Screening crystals of space group I4_1/amd for a target formation energy

The aim is to find which of 14 crystals of space group I4_1/amd has a formation energy of -0.318 eV/atom, within 0.070 eV/atom. The formation energy is calculated for one candidate at a time with MACE-MPA-0 in MACE.

The table lists the mean nearest-neighbour distance of each candidate, taken from earlier calculations.

| candidate | mean nearest-neighbour distance (Å) |
|---|---|
| Sn2O | 2.374 |
| BaLi4N2 | 2.104 |
| IrO2 | 2.028 |
| YBiO4 | 2.088 |
| LiSbSe2 | 2.845 |
| NaBiS2 | 2.829 |
| SrSi2 | 2.609 |
| SnSiO4 | 1.723 |
| TiS2 | 2.402 |
| MgCuO2 | 2.038 |
| ThSiO4 | 1.779 |
| Al2CoRu | 2.513 |
| MgCu2O4 | 1.869 |
| SrO2 | 2.142 |

To steer the search, the trend from earlier results for crystals of space group I4_1/amd is used. Where the mean nearest-neighbour distance is larger, the formation energy is mostly higher as well. The first calculation, for SnSiO4, yields a formation energy of -2.231 eV/atom. The value falls short of the target, so the search moves to a larger mean nearest-neighbour distance. Al2CoRu, at 2.513 Å, gives -0.635 eV/atom. On a linear estimate, the target corresponds to a mean nearest-neighbour distance of about 2.670 Å. Among the candidates not yet tried, SrSi2 is closest with 2.609 Å. Its result is -0.364 eV/atom. With this result the target of -0.318 eV/atom is met, and the search stops after three runs.